Which of 17 crystals that contain niobium has a maximum zone-centre phonon frequency without LO shift of 517.23 cm⁻¹, within 20.00 cm⁻¹? We calculate the maximum zone-centre phonon frequency without LO shift with PET-OMat-S in UPET, one candidate at a time. Earlier calculations give the mean nearest-neighbour distance of each candidate, as the following table lists.

| candidate | structure | mean nearest-neighbour distance (Å) |
|---|---|---|
| NbFePb2O6 | Amm2 | 2.053 |
| NbMoSi4 | Cmmm | 2.655 |
| NbAl6W | Cmmm | 2.705 |
| Ti2Nb3N5 | I4/mmm | 2.154 |
| Ti2Nb3CrN6 | P3m1 | 2.139 |
| Ta2NbC3 | P-3m1 | 2.230 |
| HfNb2CN2 | P-3m1 | 2.210 |
| NbCr4N5 | Immm | 2.053 |
| NbRu2 | cubic Laves | 2.700 |
| NbMn | Cmmm | 2.591 |
| NbCu | NiAs type | 2.480 |
| HfTaNbN3 | P3m1 | 2.213 |
| Zr2HfNbO8 | I-42m | 2.063 |
| TiTaNb2Ru8 | R3m | 2.687 |
| TaNbRu2 | P2/m | 2.644 |
| Nb2CrSi6 | C222 | 2.520 |
| ZrHf2Nb2N5 | Imm2 | 2.229 |

The choice follows a trend from earlier results for crystals that contain niobium: those with a larger mean nearest-neighbour distance mostly have a lower maximum zone-centre phonon frequency without LO shift.

Starting with NbMn, we find a maximum zone-centre phonon frequency without LO shift of 258.16 cm⁻¹. The result lies below the target. We therefore turn to Ti2Nb3N5, whose mean nearest-neighbour distance of 2.154 Å is smaller, and obtain 557.14 cm⁻¹. A straight line through the last two results puts the target at a mean nearest-neighbour distance of about 2.212 Å. Among the crystals left, HfTaNbN3 comes nearest with 2.213 Å, and it gives 531.17 cm⁻¹. With this result, the search has found the crystal it needs.